From a pool of 12 crystals of two elements, one candidate at a time is calculated with r2SCAN+D3(BJ) in VASP, with the goal of finding a density of 2.23 g/cm³ to within 0.30 g/cm³. The candidates and their known values of the mean atomic mass are given in the following table.

\begin{tabular}{lrr}
\hline
candidate & structure & mean atomic mass (u) \\
\hline
LaTe2 & P4/nmm & 131 \\
CdS & rock salt & 72 \\
TiSe3 & P2\_1/m & 71 \\
HfTe2 & Pa-3 & 145 \\
KH & rock salt & 20 \\
TeI4 & I4\_1/amd & 127 \\
LiC & Immm & 9 \\
WP2 & I4/mmm & 82 \\
BaAu2 & P6/mmm & 177 \\
AgI & P4/nmm & 117 \\
BaAs2 & P6/mmm & 96 \\
PbI4 & P-43m & 143 \\
\hline
\end{tabular}

The choice of candidates is guided by the observation, from earlier results for crystals of two elements, that a higher mean atomic mass tends to coincide with a higher density. TiSe3 is calculated first and gives 5.48 g/cm³. With the value too high, a lower mean atomic mass is sought, and LiC (9 u) is selected. It returns 1.38 g/cm³. A straight line through the last two results places the target at a mean atomic mass of about 22 u. Of the remaining candidates, KH (20 u) comes closest and gives 1.51 g/cm³. On the basis of the results obtained and the rule guiding the search, the sought crystal is expected to have a mean atomic mass between 20 u and 71 u. None of the remaining untested candidates falls within this interval, and the search therefore ends without a match after three runs. The closest result was obtained for KH, at 1.51 g/cm³.